The strain along [001] under uniaxial stress is varied until the uniaxial stress of Si (diamond), calculated with SCAN in GPAW 26.7.0, lies within 0.20 GPa of -1.09 GPa. Calculations are available only at -1.6, -0.8, +0.8 and +1.6 %.

The first result, at -1.6 %, is -2.16 GPa. So far the result is too low, and more stretching needs more tensile stress. The search therefore continues with +0.8 %, giving 1.10 GPa. The last two runs, joined by a straight line, point to about -0.81 %. At -0.8 %, the nearest available setting, the value is -1.09 GPa. The result is within the tolerance, and no further run is needed.